Searching among crystals that contain gallium for a set value of bulk modulus

The goal is to find, among 10 crystals that contain gallium, a crystal with a bulk modulus of 110 GPa. A deviation of 3 GPa is accepted. The bulk modulus of each candidate is computed separately with PBE in GPAW. Earlier calculations provide one volume per atom per candidate. The table lists these values.

```
candidate             volume per atom (Å³)
GaBSbAs (R3m)                       21.097
Al2GaAsP2 (I-4m2)                   21.910
GaAlAs2 (P4/mmm)                    19.174
GaAlAs2 (R3m)                       23.787
GaTlTe2 (I4/mcm)                    32.150
Ga2Co (P4/mmm)                      14.675
Ga2CoRu (P4/mmm)                    13.035
LiGaSeS (P3m1)                      18.263
GaInAs2 (P3m1)                      26.725
Ga2Pt (antifluorite)                18.074
```

For crystals that contain gallium, earlier results link the volume per atom and the bulk modulus. Where the volume per atom is larger, the bulk modulus is mostly lower. This guides the selection.

First, GaInAs2 is calculated. The result is 54 GPa. The value is below the target. The next candidate needs a smaller volume per atom. GaAlAs2 (P4/mmm) has 19.174 Å³ and gives 79 GPa. The result falls short of the target. So we choose Ga2Co, whose volume per atom is smaller at 14.675 Å³. Its result is 116 GPa. The result exceeds the target. So we choose Ga2Pt, whose volume per atom is larger at 18.074 Å³. Its result is 112 GPa. This matches the target of 110 GPa within the tolerance. It is the crystal that was sought.